Calculations with MACE-MPA-0 in MACE 0.3.16 are used to locate the biaxial strain in the (010) plane at which SnSiO4 (Cmmm) has a mean nearest-neighbour distance of 1.891 Å, within 0.003 Å. Calculations are available only at -1.2, 0, +1.2 and +2.4 %.

The first run, at 0 %, gives 1.853 Å.

So far the value is too low. It is known that stretching a crystal usually moves its atoms apart. The next run accordingly used +1.2 % and obtained 1.873 Å.

A straight line through the last two runs reaches the target at about +2.3 %. The nearest available setting is +2.4 %, which gives 1.892 Å.

This lies within the tolerance, and the search ends after three runs.